The biaxial strain in the (001) plane is adjusted until the mean nearest-neighbour distance of Zr3HfO8 (P-4m2) lies within 0.0020 Å of 2.0911 Å. Each run uses PBE as implemented in VASP 6.6.1. The calculations are available only at the following settings: -1.5, 0, +1.5 and +3 %.

The first run, at 0 %, gives 2.0756 Å. The last result was too low. The correction follows from the fact that stretching a crystal usually moves its atoms apart. The next run was made at +3 %. This gave 2.1044 Å.

A linear estimate from the last two results points to about +1.6 %. The run at +1.5 %, the closest available setting, gives 2.0901 Å. The result meets the target of 2.0911 Å within the tolerance. No further run is needed, and the search ends after three runs.